## Finding a crystal with a chosen formation energy among crystals of space group Cmmm

MACE-MPA-0 calculations in MACE, one candidate at a time, are used to find which of 13 crystals of space group Cmmm has a formation energy of -2.9580 eV/atom to within 0.1000 eV/atom.

Known mean nearest-neighbour distances of the candidates, from earlier calculations:

```
candidate     mean nearest-neighbour distance (Å)
BaEuAl8                                     2.805
TiTa5C6                                     2.215
La2TaAlO7                                   2.125
Ba2SrHf2TiO9                                2.191
Hf3TiB4                                     2.362
HfTiCo4Ge4                                  2.424
W3MoSi8                                     2.607
Ni3Cu                                       2.419
MnFeNiPt                                    2.572
HfTiC                                       2.179
YScAl2N4                                    2.206
Ca3ZnO4                                     2.322
Zn4Ni3Ag                                    2.555
```

In earlier results for crystals of space group Cmmm, mean nearest-neighbour distance and formation energy mostly rise together: a larger mean nearest-neighbour distance goes with a higher formation energy. The next candidate is chosen on that basis.

The first candidate is Ca3ZnO4. Its formation energy comes out as -2.6373 eV/atom.

Too high. YScAl2N4, whose mean nearest-neighbour distance is 2.206 Å, is smaller in mean nearest-neighbour distance and gives -1.2248 eV/atom.

YScAl2N4 went the wrong way despite its mean nearest-neighbour distance, so the mean nearest-neighbour distance alone does not decide. Continuing. To bring the value down, La2TaAlO7 is chosen for its smaller mean nearest-neighbour distance (2.125 Å). Result: -2.9421 eV/atom.

This crystal matches the target within the tolerance, which ends the search after three runs.